The pressure at which Si5Ge3 (P-43m) has the wanted mean nearest-neighbour distance

The question is which pressure gives Si5Ge3 (P-43m) a mean nearest-neighbour distance of 2.3661 Å, to within 0.0008 Å. I answered it with Tersoff calculations in LAMMPS 22 Jul 2025. Runs are only available at 0, 0.5, 1, 1.5 and 2 GPa.

First run at 2 GPa, result 2.3583 Å. The value is too low, and since pressure usually brings the atoms closer together, the next run uses 1 GPa. It gives 2.3665 Å.

That is close enough, so the search stops after two runs. For exactly 2.3661 Å, interpolation gives about 1.049 GPa.